A search over the biaxial strain in the (0001) plane for a chosen minimum direct gap of MgZnO2 (R-3m)

For MgZnO2 (R-3m), the goal is a minimum direct gap of 2.855 eV within 0.010 eV, and PBEsol calculations in VASP are used to find the biaxial strain in the (0001) plane that achieves it. Only the settings 0, +0.8, +1.6 and +2.4 % were available for the calculations, and any answer must be drawn from them.

The search opens with a run at 0 %, which gives 2.881 eV.

With the first run at a limit of the range and its value too high, the search could move in one direction only. It turned next to +0.8 %, and the result was 2.827 eV. The target of 2.855 eV falls between the results for 0 % and +0.8 %, and since no setting lies between these two, the search stops here without success. Of the pair, 0 % comes closest, at 2.881 eV. A linear estimate between the two gives about +0.39 %.